# A wanted maximum zone-centre phonon frequency without LO shift for Cs3AgO (P6_3/mmc), reached by changing the biaxial strain in the (10-10) plane

This search looks for the biaxial strain in the (10-10) plane that gives Cs3AgO (P6_3/mmc) a maximum zone-centre phonon frequency without LO shift of 321 cm⁻¹, within 1 cm⁻¹. All runs use PBEsol in VASP 6.6.1. The choice is limited to -3, -2, -1 and 0 %. Runs at other settings are not possible.

At 0 %, the first calculation gives 315 cm⁻¹. Run one was at an extreme setting. The value was below the target. Only one direction is left to search. -1 % was tried next. Result: 320 cm⁻¹. The target was 321 cm⁻¹. This result is within the tolerance. No further runs are needed.